Exercise: at which biaxial strain in its plane does the electron affinity of AlCl3 (single layer) reach 2.266 eV, within 0.020 eV? We answer this with calculations using HSE06@PBE in GPAW. Before these calculations, the structures had been relaxed with PBE. Only the following settings can be computed: 0, +1, +2 and +3 %.

We start at 0 %. The result is 1.966 eV. The first run used a setting at one end of the range, and its value is too low. Only settings on one side remain. The next run uses +2 %. It gives 2.274 eV. The result lies within the tolerance. We are done after two runs.